# Tuning the distance to the site's neighbours of ZrO2 (P4_2/nmc) by share of O replaced by N

To establish the share of O replaced by N at which the distance to the site's neighbours of ZrO2 (P4_2/nmc) equaled 2.162 Å to within 0.004 Å, a series of PBE calculations was run in VASP. Only the settings 0, 6.25, 12.5 and 25 % were available for the calculations.

The search began at 6.25 %, which gave 2.094 Å. As the value lay below the target and its dependence on the setting was not yet known, a second point at 25 % was calculated. It gave 2.172 Å.

Since the target fell between the values obtained at 6.25 % and 25 %, an intermediate run at 12.5 % followed and yielded 2.161 Å. This value fell within the tolerance, so the search was concluded after three runs. Interpolation between the runs indicated that exactly 2.162 Å would be reached at about 13.64 %.